**Screening crystals of space group P3m1 for a target minimum optical phonon frequency**

The aim is to find, among 13 crystals of space group P3m1, one with a minimum optical phonon frequency of 49 cm⁻¹, to within 5 cm⁻¹. The minimum optical phonon frequency is calculated with vdW-DF-C09 in SIESTA, one candidate at a time.

Each candidate's mean atomic mass is known in advance:

| candidate | mean atomic mass (u) |
|---|---|
| InBSbN | 65.35 |
| Ga2InSbAs2 | 87.64 |
| Pb2TeSe | 155.24 |
| GaBP2 | 35.62 |
| Ge3C | 57.48 |
| GaInN2 | 53.14 |
| Ge3Te2Se | 92.01 |
| MgSnN2 | 42.76 |
| MgCdTe2 | 97.98 |
| MgGeN2 | 31.24 |
| MgCdS2 | 50.21 |
| Si3Sn | 50.74 |
| MgSiN2 | 20.10 |

The choice is guided by earlier results for crystals of space group P3m1: where the mean atomic mass is higher, the minimum optical phonon frequency is mostly lower.

The search starts with MgCdTe2, which gives 23 cm⁻¹.

That is too low. The next candidate has a lower mean atomic mass: Ga2InSbAs2 (87.64 u), which gives 28 cm⁻¹.

A straight line through the last two results puts the target at a mean atomic mass of about 44.21 u. Of those left, MgSnN2 comes nearest (42.76 u) and gives 119 cm⁻¹.

Drawing a straight line through the last two points gives a mean atomic mass of roughly 77.28 u. Nearest among the rest is InBSbN (65.35 u), yielding 62 cm⁻¹.

Search closed without a match. On the results so far and the rule guiding the search, the wanted crystal should have a mean atomic mass between 65.35 u and 87.64 u, but none of the untried candidates falls within that range. The nearest result was that of InBSbN, at 62 cm⁻¹.